### Searching among crystals of space group Imm2 for a given formation energy

Among 14 crystals of space group Imm2, we seek one with a formation energy of −1.093 eV/atom (within 0.080 eV/atom). Candidates are calculated singly, with LDA in VASP 6.6.1, until one meets this.

Previous calculations provide the volume per atom of each candidate, and the table below gathers them together.

\begin{tabular}{lr}
\hline
candidate & volume per atom (Å³) \\
\hline
AlCu9PtIr & 11.838 \\
Cd3TeSeS & 28.030 \\
ZnCdHgS3 & 22.359 \\
In3AsP2 & 25.664 \\
SrCdCuO3 & 12.708 \\
MgZn2O3 & 11.442 \\
Mg4PbSe5 & 27.412 \\
SiGe9 & 22.293 \\
TaNbP2 & 15.320 \\
LaYAl2O6 & 10.222 \\
Al2GaAsN2 & 13.425 \\
GdScAlN3 & 11.420 \\
TaNbSb2 & 20.375 \\
YInAg2Au2 & 18.959 \\
\hline
\end{tabular}

For crystals of space group Imm2, previous results indicate that the formation energy is mostly higher where the volume per atom is larger. The search makes use of this when choosing the next crystal. Starting with LaYAl2O6, we obtain a formation energy of −3.771 eV/atom. That is too low, so the next candidate is a crystal with a larger volume per atom: Mg4PbSe5, whose volume per atom is 27.412 Å³. It gives −1.020 eV/atom. This crystal meets the requirement, and the search is complete.